## Finding a match in formation energy among crystals that contain vanadium

I wanted one of 9 crystals that contain vanadium with a formation energy of -0.42 eV/atom, within 0.04 eV/atom. The candidates were calculated one by one with PBE+D3(BJ) in VASP. The table lists the mean atomic mass of each candidate, which was known beforehand:

| candidate | structure | mean atomic mass (u) |
|---|---|---|
| HfVSe2S2 | P-3m1 | 75.25 |
| VBiP2Br2 | Pm | 80.28 |
| VAsO5 | Pmn2_1 | 29.41 |
| VPSe4 | P-6m2 | 66.30 |
| VPBr | P6_3mc | 53.94 |
| TiVS4 | P2/m | 37.84 |
| VSbSe4 | P2/m | 81.43 |
| VNiS4 | P-6m2 | 39.65 |
| VPd2Te4Se2 | P3m1 | 103.57 |

Among crystals that contain vanadium, the earlier data show mean atomic mass and formation energy mostly rising together: a higher mean atomic mass usually means a higher formation energy. The choice of candidates follows that. I started with VNiS4, which gives -0.57 eV/atom. The value falls short, so the search moves to a higher mean atomic mass. VPSe4, with 66.30 u, comes out at -0.22 eV/atom. From the last two results, a linear estimate gives a mean atomic mass of about 51.07 u. Of the remaining crystals, VPBr is nearest with 53.94 u. Its result is -0.42 eV/atom. This crystal fits -0.42 eV/atom, which means the search is over after three runs.